## Candidates from crystals that contain tin with a target band gap

Among 14 crystals that contain tin, a band gap of 1.8 eV (tolerance 0.1 eV) is sought. Each candidate is calculated in turn with LAK using VASP 6.6.1. The crystal structures had been relaxed beforehand with PBE.

Each candidate's mean atomic mass is available in advance, as listed here.

<table>
<tr><th>candidate</th><th>structure</th><th>mean atomic mass (u)</th></tr>
<tr><td>Ba2CaSn3O9</td><td>Amm2</td><td>54.32</td></tr>
<tr><td>Al13Co2Sn</td><td>Amm2</td><td>36.71</td></tr>
<tr><td>CuAuSn2</td><td>R3</td><td>124.48</td></tr>
<tr><td>Ni2Cu3AgSn2</td><td>Amm2</td><td>81.66</td></tr>
<tr><td>Sn2Se6C</td><td>C222</td><td>80.36</td></tr>
<tr><td>Ge2SnN4</td><td>R3m</td><td>45.71</td></tr>
<tr><td>SnSiO4</td><td>P2_1/c</td><td>35.13</td></tr>
<tr><td>BaSrTiSnO6</td><td>Pmm2</td><td>48.75</td></tr>
<tr><td>Sr2TaSnO6</td><td>P4/mmm</td><td>57.09</td></tr>
<tr><td>SiGeSn2</td><td>Pm</td><td>84.53</td></tr>
<tr><td>Si2GeSn</td><td>P-4m2</td><td>61.88</td></tr>
<tr><td>SnSiO4</td><td>C222_1</td><td>35.13</td></tr>
<tr><td>Sr2TiSnO6</td><td>P4mm</td><td>43.78</td></tr>
<tr><td>Si5Sn2Pb</td><td>Pm</td><td>73.13</td></tr>
</table>

Among crystals that contain tin, a higher mean atomic mass mostly goes with a smaller band gap, according to earlier results. The search uses this.

Starting with SnSiO4 (C222_1) gives a band gap of 3.5 eV. Too high. The next choice is Si2GeSn, whose mean atomic mass is higher at 61.88 u. It yields 0.7 eV. A straight line through the last two results puts the target at a mean atomic mass of about 51.37 u. Of the remaining candidates, BaSrTiSnO6 comes nearest, with 48.75 u. It gives 3.3 eV. Linear estimate: mean atomic mass about 56.33 u. Nearest remaining candidate: Sr2TaSnO6, at 57.09 u. Result: 0.0 eV. Joining the last two results by a straight line, the target corresponds to a mean atomic mass near 52.54 u. Next is Ba2CaSn3O9, at 54.32 u, giving 1.8 eV. It matches the target of 1.8 eV. Search complete after five runs.